For ZrMoN2 (P-3m1), the biaxial strain in the (11-20) plane is sought at which the mean nearest-neighbour distance equals 2.2394 Å to within 0.0010 Å. The mean nearest-neighbour distance is calculated with PBE using VASP. It should be recorded that runs were possible at 0, +1, +2 and +3 % and at no other settings.

The first run, at 0 %, gave 2.2299 Å. Since the value so far is too low and stretching a crystal usually moves its atoms apart, the search continued with +2 %. This run gave 2.2481 Å. The last two results, joined by a straight line, indicate roughly +1.0 %. At +1 %, the closest setting, the result was 2.2389 Å. The result agrees with the target of 2.2394 Å within the tolerance, so no further runs are needed. The search took three runs.